Which of 13 films with (010) faces that contain oxygen has an ionisation energy of 3.8 eV, within 0.2 eV? To answer this, candidates are calculated one after another with PBEsol in VASP.

For each candidate, the mean nearest-neighbour distance was already available from earlier calculations:

| candidate | crystal structure | film | mean nearest-neighbour distance (Å) |
|---|---|---|---|
| TaAlO4(010) | Pbcn | 16.9 Å | 1.856 |
| ZrTiO4(010) | P2_1/m | 7.7 Å | 1.859 |
| HfO2(010) | P2_1/c | 7.7 Å | 2.001 |
| K2PdO2(010) | Immm | 10.5 Å | 2.225 |
| ScIn2Cu3O6(010) | C2/m | 9.8 Å | 1.889 |
| K4C4S3N4O(010) | – | 13 Å, O at the surface | 1.696 |
| TiSiO4(010) | Cmmm | 12.6 Å | 1.807 |
| La2MgTiO6(010) | P2_1/c | 8.4 Å | 2.017 |
| NaMoO3F(010) | P2_1/m | 3.7 Å | 1.867 |
| NbNO(010) | P2_1/c | 5.0 Å | 1.904 |
| ZrHfO4(010) | P2_1/m | 5.2 Å | 2.006 |
| MgZnO2(010) | Pmmn | 6.4 Å | 2.102 |
| Si2CSO(010) | Cc | 9.3 Å | 1.767 |

For films with (010) faces that contain oxygen, earlier results show that a larger mean nearest-neighbour distance mostly goes with a lower ionisation energy, and the choice of candidates followed this trend. For the first candidate, Si2CSO(010), the result is 6.2 eV. This is too high, so a crystal with a larger mean nearest-neighbour distance is next: HfO2(010), whose mean nearest-neighbour distance is 2.001 Å. It gives 3.8 eV. The result matches the target of 3.8 eV within the tolerance, so this crystal is the one sought.